**Screening crystals of space group P3m1 that contain sulfur for a target bulk modulus**

The question was which of 15 crystals of space group P3m1 that contain sulfur had a bulk modulus of 46.40 GPa, within 1.00 GPa. The bulk modulus was calculated for one candidate at a time with LDA in SIESTA.

The formation energy of each candidate was already known from earlier calculations and is listed below.

| candidate | formation energy (eV/atom) |
|---|---|
| In2CS | 0.2174 |
| ZnCdHgS3 | -0.6936 |
| Zn3TeS2 | -0.6616 |
| CdHgSeS | -0.4416 |
| LiInS2 | -0.9883 |
| LiGaS2 | -1.0450 |
| CdCu3S4 | -0.3502 |
| Pb3TeSeS | -0.5698 |
| Hg3SeS2 | -0.3071 |
| HfSnSe3S | -0.9232 |
| CdHgS2 | -0.6041 |
| ZrTiSe2S2 | -1.4771 |
| MgCdHgS3 | -0.8711 |
| LiAlS2 | -1.2887 |
| Cd2HgSeS2 | -0.5299 |

The choice was guided by earlier results for crystals of space group P3m1 that contain sulfur, in which a higher formation energy mostly went with a higher bulk modulus.

Starting with CdCu3S4, the bulk modulus was found to be 94.75 GPa. Since the result was too high, the next candidate was chosen with a lower formation energy. This was ZrTiSe2S2 (-1.4771 eV/atom), which gave 45.75 GPa. This crystal met the target within the tolerance, which concluded the search after two runs.